**Tuning the density of FeHO2 (Pnma) by biaxial strain in the (010) plane**

Which biaxial strain in the (010) plane gives FeHO2 (Pnma) a density of 4.138 g/cm³, within 0.009 g/cm³? Runs with PBE in VASP settle it. Calculations are limited to the settings 0, +1, +2 and +3 %.

A first calculation at 0 % yields 4.196 g/cm³.

The value so far is too high. Since stretching a crystal usually lowers its density, the next setting is +2 %, which gives 4.071 g/cm³.

A straight line through the last two runs reaches the target near +0.9 %. The nearest available setting is +1 %, which gives 4.134 g/cm³.

That meets the target 4.138 g/cm³ within the tolerance. Search complete after three runs.